To find a Young's modulus of 41.3 GPa, within 10.0 GPa, among 12 crystals with the rock-salt structure, I ran PET-OMat-S calculations in UPET for one candidate after another.

From earlier calculations, the mean nearest-neighbour distance is already available for all candidates:

| candidate | mean nearest-neighbour distance (Å) |
|---|---|
| ZrC | 2.355 |
| LuBi | 3.122 |
| SiC | 2.030 |
| PbSe | 3.109 |
| GeS | 2.719 |
| PbS | 3.002 |
| HfB | 2.414 |
| InS | 2.845 |
| YTe | 3.083 |
| SnSb | 3.090 |
| PbO | 2.630 |
| BaSe | 3.344 |

For crystals with the rock-salt structure, previous results indicate that the mean nearest-neighbour distance and the Young's modulus tend to move in opposite directions: where the mean nearest-neighbour distance is larger, the Young's modulus is mostly lower. This informs the order of candidates. The calculation for GeS, the first candidate, gives 93.9 GPa. Since the result is above the target, I chose a crystal with a larger mean nearest-neighbour distance, namely InS (2.845 Å), which gave 48.3 GPa. That matches the target of 41.3 GPa, so this crystal is the one looked for.